# Biaxial strain in the (010) plane required for a target density of states near the Fermi level in ZrMnAu (C2/m)

For ZrMnAu (C2/m), runs with PBEsol in SIESTA were used to locate the biaxial strain in the (010) plane that gives a density of states near the Fermi level of 0.82 states/eV per atom ± 0.01 states/eV per atom. Results exist for the settings -3, -2, -1 and 0 % only. Intermediate settings were not computed.

Starting at -2 %, the value obtained is 0.84 states/eV per atom. As the result exceeds the target and its dependence is not yet known, a further run is made at -1 %. It gives 0.81 states/eV per atom. This value lies within the tolerance of the target, and the search stops after two runs. By interpolation between runs, the setting for exactly 0.82 states/eV per atom is about -1.33 %.